The maximum atomic spin moment of Cr5P4I4 (P3m1) is to be brought to 2.82 μB, within 0.01 μB. The required biaxial strain in the (0001) plane is found by runs with PBEsol, done in SIESTA. No settings other than 0, +1, +2 and +3 % can be used for the runs.

A first run at 0 % gives 2.73 μB. Too low a value was returned by the first run. That run had been made at an extreme setting. For this reason the remaining candidates all lie on one side, and +2 % is taken next. The result is 2.82 μB. This is within the tolerance, and the search ends.